For Si5PbN8 (R-3m), we look for the biaxial strain in the (0001) plane that gives a mean nearest-neighbour distance of 1.8773 Å, accepting a deviation of 0.0020 Å. The runs are done with SevenNet 0.13.0 at the SevenNet-l3i5 level. Each run must use one of the settings -1.5, -0.75, 0, +0.75 and +1.5 %. Other settings are not available.

Run 1 is made at 0 %. Result: 1.8585 Å.

Known from physics: stretching a crystal usually moves its atoms apart. With the current value too low, the search moves to +1.5 % and obtains 1.8767 Å. Since this value is within the tolerance, we stop here, after two runs.